The task is to pick from 10 crystals that contain sulfur one whose band gap is 2.86 eV, to within 0.03 eV. I run PBE0@PBE calculations in GPAW 26.7.0 for one candidate after another. I did not relax the structures again, as this had been done beforehand with PBE+D3(BJ).

Below is the mean atomic mass of every candidate, known before the search.

| candidate | mean atomic mass (u) |
|---|---|
| Hf2Se3S (Cm) | 104.33 |
| W4Se3S5 (Pm) | 94.38 |
| Sn4Se3S5 (Cm) | 72.67 |
| ZrSeS (P3m1) | 67.42 |
| GaIn3Se3S (Pm) | 85.39 |
| Sn2Se3S (Pm) | 84.40 |
| W3MoSe4S4 (Cm) | 90.97 |
| HfS2 (CdI2 type) | 80.87 |
| GaS (R3m) | 50.89 |
| Mo2TeSe2S (P3m1) | 84.92 |

Among crystals that contain sulfur, a higher mean atomic mass has mostly gone with a smaller band gap in earlier results, and this guides my choice.

1. I begin with Sn2Se3S and get a band gap of 1.83 eV.
2. Since that falls short, I pick ZrSeS, with the lower mean atomic mass of 67.42 u. Its result is 1.94 eV.
3. To bring the value up I need a lower mean atomic mass, so I calculate GaS (50.89 u) and find 2.88 eV.

This crystal is the answer, and I need no further candidates.